### A search among crystals of space group P2_1 for a prescribed band gap

Which of 8 crystals of space group P2_1 has a band gap of 2.19 eV, within 0.04 eV? The candidates are calculated one by one with r2SCAN+D3(BJ)-ATM in the unnamed code.

The table below gives, for each candidate, the formation energy from earlier calculations.

| candidate | formation energy (eV/atom) |
|---|---|
| H6C8S | -0.06 |
| TiSiN2O | -1.90 |
| YNbO4 | -3.39 |
| SiGeN2O | -1.27 |
| YTaO4 | -3.51 |
| H6SeC8 | -0.02 |
| H6C8O | -0.14 |
| TeH6C8 | 0.02 |

For crystals of space group P2_1, earlier results indicate that the band gap is mostly smaller where the formation energy is higher. The choice of the next candidate follows this. The first candidate is YNbO4, whose band gap comes out as 3.09 eV. Since the value is too high, a candidate with a higher formation energy follows, namely SiGeN2O with -1.27 eV/atom. The calculation gives 4.51 eV. The value obtained for SiGeN2O departs from the target rather than approaching it. This shows that the formation energy is not the only relevant factor, and further candidates are considered. As the value exceeds the target, the next candidate is chosen with a higher formation energy. This is TeH6C8 (0.02 eV/atom), which yields 2.21 eV. This crystal is the one looked for, and no further candidates need to be examined.